Using LAMMPS at the MEAM level, we search for the pressure at which Ti (P6/mmm) attains a maximum zone-centre phonon frequency without LO shift of 277.5 cm⁻¹, to within 1.0 cm⁻¹. The settings considered here are limited to 0, 2, 4 and 8 GPa.

The search begins at 0 GPa, where the value is 253.5 cm⁻¹. With the extreme setting yielding an insufficient value in the first run, the remaining candidates all lie on a single side. The subsequent calculation at 4 GPa returns 266.3 cm⁻¹. A straight line through the last two runs reaches the target at approximately 7.5 GPa. The nearest available setting, 8 GPa, gives 277.6 cm⁻¹. Agreement with 277.5 cm⁻¹ is thus achieved within the tolerance, concluding the search after three runs.

The runs are tabulated below in the order in which they were made.

\begin{tabular}{lr}
\hline
pressure (GPa) & max. phonon at Γ, no LO shift (cm⁻¹) \\
\hline
0 & 253.5 \\
4 & 266.3 \\
8 & 277.6 \\
\hline
\end{tabular}